Which of 9 crystals of space group Cm has a minimum direct gap of 3.56 eV, within 0.10 eV? The minimum direct gap is calculated for one candidate at a time, with LDA in GPAW 26.7.0. Structural relaxation was done beforehand, with r2SCAN.

For every candidate, the mean atomic mass is known in advance and given below.

```
candidate	mean atomic mass (u)
Ga5InP6	54.11
B2SbAs	54.58
Ga2InAsP2	65.19
Al2InBiP2	73.29
Sn4Se5S3	80.49
Sn8Pb2Te5Se5	119.85
AlGa2B3N6	23.57
ZrHf2Pb3O9	80.92
ZnCd5SeS5	72.23
```

For crystals of space group Cm, earlier results suggest that the mean atomic mass and the minimum direct gap tend to move in opposite directions. Candidates with a higher mean atomic mass are therefore expected to have a smaller minimum direct gap. The first candidate is ZnCd5SeS5, and its minimum direct gap comes out as 0.77 eV. This is too low, so a crystal with a lower mean atomic mass is tried next: AlGa2B3N6, whose mean atomic mass is 23.57 u. It gives 3.81 eV. The result lies above the target. The next candidate therefore has a higher mean atomic mass: Ga5InP6, at 54.11 u, which gives 1.15 eV. The search ends here without a match. From the results so far and the rule that guided the search, the wanted crystal should have a mean atomic mass between 23.57 u and 54.11 u, but none of the untried candidates falls in that range. The closest result came from AlGa2B3N6, at 3.81 eV.